**Tuning SiGeO4 (Cmmm) to a target minimum direct gap by way of the biaxial strain in the (100) plane**

This search looks for the biaxial strain in the (100) plane that brings the minimum direct gap of SiGeO4 (Cmmm) to 2.74 eV, within 0.03 eV, using WC in ABINIT. These calculations use structures previously relaxed with PBE. We can run at -1, -0.5, 0, +0.5 and +1 %, nothing in between.

Starting at 0 %: 2.62 eV. This falls short, and the right direction is not yet known. A second run at +1 % gives 2.35 eV. A straight line through the last two runs reaches the target at about -0.44 %. The nearest available setting is -0.5 %, which gives 2.75 eV. Target reached within the tolerance after three runs, so no further runs are needed.